Selection from crystals that contain germanium by transverse speed of sound

Among 9 crystals that contain germanium, one with a transverse speed of sound of 3.61 km/s within 0.09 km/s is searched for. Each candidate is calculated in turn with PET-OMat-S using UPET. Earlier calculations give the following values of volume per atom for the candidates.

```
candidate,volume per atom (Å³)
Li18Si5Ge3 (P3m1),15.1
SiGe5C4 (Cm),13.5
Si7Ge (Amm2),20.8
Rh3Ge (Cu3Au type),14.2
TiCoGe2 (Pmn2_1),14.5
MoSiGe (Cmmm),14.4
SiGe3Pb2 (Cm),29.3
Si4GeC5 (P3m1),10.8
Mg2SiGeP4 (I-4),21.9
```

Earlier results for crystals that contain germanium show that those with a larger volume per atom mostly have a lower transverse speed of sound. This is used to guide the choice of candidates. Li18Si5Ge3 is calculated first, giving 3.71 km/s. The result is too high. Si7Ge, whose volume per atom is larger at 20.8 Å³, follows and gives 4.66 km/s. Contrary to the rule of thumb, Si7Ge lies further from the target, which shows that the volume per atom alone does not decide. The search goes on. Since the value is too high, Mg2SiGeP4 is calculated next for its larger volume per atom of 21.9 Å³. The result is 3.55 km/s. This matches 3.61 km/s within the tolerance, so the search is concluded with this crystal.